# Selecting from crystals of space group R3m by maximum zone-centre phonon frequency without LO shift

The task is to find, among 10 crystals of space group R3m, one whose maximum zone-centre phonon frequency without LO shift equals 187.4 cm⁻¹ within 8.0 cm⁻¹. Calculations with optPBE-vdW in VASP 6.6.1 are done one candidate at a time.

We begin with known results. Earlier calculations provide the volume per atom of each candidate, as listed below.

```
candidate  volume per atom (Å³)
ZnAlPSe                  22.264
TaS2                     20.350
NbTe2                    28.151
NbSe2                    23.168
Sc2TeSe2                 26.738
ZnAlSbSe                 27.428
SnSe2                    26.050
ZnAlSeN                  16.167
Ga2TeSe2                 24.994
MoSe2                    21.657
```

Earlier results suggest a rule that holds for crystals of space group R3m. Where the volume per atom is larger, the maximum zone-centre phonon frequency without LO shift is mostly lower. We follow this rule in choosing candidates.

We begin with Ga2TeSe2. The result is 217.5 cm⁻¹. Too high. We move to a larger volume per atom and select SnSe2, with 26.050 Å³. There the value is 185.5 cm⁻¹. With this result the target is met. The search ends here.